Target: a maximum zone-centre phonon frequency without LO shift of 234.85 cm⁻¹, within 20.00 cm⁻¹. The candidates are 10 crystals of space group R3m. We run PET-OMAD-S calculations in UPET 0.3.1, one crystal after another.

We already have bulk moduli for all candidates from earlier calculations. They are listed below.

| candidate | bulk modulus (GPa) |
|---|---|
| AlIn4P5 | 68.6 |
| Si5Ge3Sn2 | 66.9 |
| GaInAs2 | 57.4 |
| AlIn4Sb5 | 42.1 |
| ZnHgTeSe | 47.0 |
| InB3Sb4 | 64.7 |
| Ga7Sb4As3 | 52.8 |
| YSc2Ga2N5 | 194.1 |
| AlIn4As5 | 54.9 |
| GeS | 50.9 |

The choice is guided by earlier results for crystals of space group R3m. They show that a higher bulk modulus mostly comes with a higher maximum zone-centre phonon frequency without LO shift. We start with ZnHgTeSe. The result is 175.33 cm⁻¹. Since the value is too low, we look for a higher bulk modulus. InB3Sb4 has 64.7 GPa. It gives 610.41 cm⁻¹. A linear estimate from the last two points suggests a bulk modulus near 49.4 GPa. The closest remaining crystal is GeS, at 50.9 GPa. The result is 176.59 cm⁻¹. The last two results suggest, by a straight line, a bulk modulus of about 52.8 GPa. Among those left, Ga7Sb4As3 is nearest with 52.8 GPa. It yields 248.31 cm⁻¹. The result is close enough to the target. So this crystal is the one we wanted.